**Searching among crystals that contain niobium for a particular shear modulus**

Which of 8 crystals that contain niobium has a shear modulus of 139.94 GPa, within 2.00 GPa? I calculated the shear modulus with PET-OMat-S in UPET 0.3.1, one candidate at a time.

Before choosing, it helps to look at the formation energy of the candidates, which earlier calculations have already supplied. The table below gathers them.

| candidate | structure | formation energy (eV/atom) |
|---|---|---|
| Nb2NiPt | Pmm2 | -0.3677 |
| Nb3W | P4/mmm | 0.0011 |
| Nb2W3Mo3 | R-3m | -0.0563 |
| NbP | WC type | -0.9901 |
| Nb2MoSi5Ge | Cm | -0.4010 |
| TaNbVN3 | P-6 | -1.0167 |
| ZrTiNb2Si8 | C222 | -0.5434 |
| NbCo2Mo | Cmmm | 0.0043 |

Earlier results for crystals that contain niobium show that those with a higher formation energy mostly have a lower shear modulus, and I used this to guide my choice. I started with Nb3W, which gives 20.50 GPa. The result is below the target, so I picked TaNbVN3, whose formation energy is lower at -1.0167 eV/atom. It gives 140.66 GPa. That meets the target of 139.94 GPa, so this crystal is the one.